The question here is at which thickness of a film with (010) faces the mean nearest-neighbour distance of Mg4Te3Se (Cm) comes within 0.0007 Å of 2.6658 Å. I answered it with PBE calculations in VASP. My runs can be set up at 4.5, 6.8, 9 and 11.3 Å and nowhere else.

I started at 4.5 Å, which gives 2.6347 Å. My first run used a setting at one end of the range, and its value came out too low. That leaves only the settings on one side, so I ran 6.8 Å next. It gives 2.6641 Å.

The last step went the right way but not far enough, so I ran 9 Å, further on. It gives 2.6658 Å. With this result the search is finished, after three runs in total.

The table below lists all runs described above, in the order in which I made them.

<table>
<tr><th>thickness (Å)</th><th>mean nearest-neighbour distance (Å)</th></tr>
<tr><td>4.5</td><td>2.6347</td></tr>
<tr><td>6.8</td><td>2.6641</td></tr>
<tr><td>9</td><td>2.6658</td></tr>
</table>